## Screening crystals of space group Imm2 for a given density

Among 14 crystals of space group Imm2, which one comes to a density of 5.123 g/cm³, within 0.100 g/cm³? To find out, PBE+D4 calculations are run in CP2K 2026.2, one crystal at a time. We already have the mean atomic mass for all candidates, as listed here.

```
candidate,mean atomic mass (u)
AlB3N4,14.4
NaLiC2,13.5
Ga3SbPN,62.7
In5AsP4,77.3
NaAlCuS3,34.9
P3N5,20.4
AlGa2As2P,57.9
Ga3AsN2,52.0
NaGaCuS3,42.1
Al3GaInP5,42.0
In3SbP2,88.0
Al3SbPN,41.3
NaNO2,17.2
Al3AsP2,36.3
```

For crystals of space group Imm2, earlier results suggest that mean atomic mass and density rise together: a higher mean atomic mass usually means a higher density. This is how the candidates are chosen.

For Al3AsP2, the first candidate, the result is 2.857 g/cm³. The value falls short, so the next choice is In3SbP2, with a higher mean atomic mass of 88.0 u. It comes out at 5.106 g/cm³. Since this lies within the tolerance, the search ends with this crystal.